Tuning the bulk modulus of BaO (rock salt) by pressure

The question is at which pressure the bulk modulus of BaO (rock salt) equals 82.85 GPa, to within 1.00 GPa. It is answered by AFQMC calculations carried out in the unnamed code with VASP 6.6.1. Runs are available only at the following settings: 0, 2, 4 and 8 GPa.

Run 1, at 0 GPa: 80.01 GPa. The initial run, at the outermost available setting, gave a value that is too low. One side of the range is left. 4 GPa is tried next and yields 93.93 GPa.

The target is bracketed by 0 GPa and 4 GPa. Run at 2 GPa, in between: 83.26 GPa. The search is terminated: the tolerance is satisfied after three runs.